Adjusting pressure to reach a chosen lattice parameter c in TiSn3Se2S6 (C2)

Which pressure brings the lattice parameter c of TiSn3Se2S6 (C2) to 7.304 Å, within 0.004 Å? Calculations with r2SCAN, done in VASP 6.6.1, settle this. The choice of setting is limited to 0, 0.5, 1 and 1.5 GPa.

Start at 0 GPa. The run gives 7.391 Å. Result so far: too high. From physics, pressure usually shortens the lattice parameters. The search therefore continues with 0.5 GPa, which gives 7.361 Å. Drawing a straight line through the last two results points to about 1.45 GPa. The next run is at 1.5 GPa, the nearest possible. It gives 7.306 Å. The target 7.304 Å is met within the tolerance. The search ends here.